Search among crystals of space group Imm2 for a target band gap

The aim is to find, among 9 crystals of space group Imm2, one with a band gap of 1.276 eV, within 0.050 eV. Candidates are calculated one at a time with PBEsol in FLEUR. Before these calculations, all structures were relaxed with r2SCAN.

The mean atomic mass of each candidate is already known and is listed below.

| candidate | mean atomic mass (u) |
|---|---|
| TiVWN3 | 54.1 |
| TaWN2 | 98.2 |
| YAlInN3 | 45.5 |
| NaLi2Lu3Rh3Sb3 | 103.0 |
| ZrHfTi2NbN5 | 52.8 |
| ZnSiO3 | 28.3 |
| Al3AsPN | 33.5 |
| Al3SbAsP | 51.4 |
| ZrHf4CN4 | 87.3 |

For crystals of space group Imm2, earlier results indicate that the band gap is mostly smaller where the mean atomic mass is higher, which informs the choice of candidate.

ZnSiO3 is the first candidate. Its band gap is 2.570 eV.

Too high. Next comes ZrHfTi2NbN5, whose mean atomic mass is higher at 52.8 u, and it gives 0.000 eV.

The last two results, joined by a straight line, suggest a mean atomic mass near 40.6 u. Next is YAlInN3 (45.5 u), the closest remaining, with 1.306 eV.

This is within the tolerance of the target, so this crystal is the one sought.